## Matching a target density within a set of crystals of three elements

Out of 14 crystals of three elements, which one has a density of 6.5 g/cm³, to within 0.2 g/cm³? I calculated the candidates one by one with SevenNet-l3i5 in SevenNet. Each candidate's mean atomic mass is known beforehand and shown below.

```
candidate,structure,mean atomic mass (u)
GaAlAs2,Cm,62
TaW3Si8,Pmmm,80
TiNbSi4,Amm2,42
TiSiO4,Pmn2_1,23
TiTaO4,Cmmm,49
HfGe2N4,R3m,54
Ga2In3P5,C2,64
GeCO4,I-4,25
SiCO4,P-3m1,17
MgZn2O3,Cc,34
AlBiO4,P3_121,50
LaCo2B2,I4/mmm,56
Ta3SbSe10,Pmm2,104
ScB2N3,Cmc2_1,18
```

For crystals of three elements, earlier results show that those with a higher mean atomic mass mostly have a higher density. That helps decide which candidate to try next. For the first calculation I took GeCO4. The result is 3.6 g/cm³. Since the result is too low, I moved to a crystal with a higher mean atomic mass, namely GaAlAs2 (62 u), which gives 4.3 g/cm³. That falls short, so the next candidate is TaW3Si8, with a higher mean atomic mass of 80 u. Its result is 9.5 g/cm³. A straight line through the last two results puts the target at a mean atomic mass of about 70 u. Of the remaining candidates, Ga2In3P5 is closest, at 64 u, and it gives 4.4 g/cm³. After four runs, the search ends without a match. Going by the results so far and the rule that guided the search, the crystal we want should have a mean atomic mass between 64 u and 80 u, but none of the candidates left untried falls in that range. The closest result was that of Ga2In3P5, at 4.4 g/cm³.